The aim is a lattice parameter a of 3.3647 Å for SrCuO2 (Cmcm), within 0.0200 Å, by changing the pressure. Each setting was calculated with PBEsol, using VASP 6.6.1. Since the calculations can only be done at 0, 5, 10, 15 and 20 GPa, the question really comes down to which of these settings gets closest.

I started at 0 GPa, which gives 3.5812 Å. The current result is too high, and pressure usually shortens the lattice parameters. Putting those two together, the next setting to try was 5 GPa. It gave 3.4623 Å. The last two points, joined by a straight line, hit the target at about 9.1 GPa. The nearest setting to that is 10 GPa, which comes out at 3.3638 Å. That is close enough to 3.3647 Å, so no further runs were needed.

The table below collects all of these runs, in the sequence in which they were carried out.

\begin{tabular}{lr}
\hline
pressure (GPa) & a (Å) \\
\hline
0 & 3.5812 \\
5 & 3.4623 \\
10 & 3.3638 \\
\hline
\end{tabular}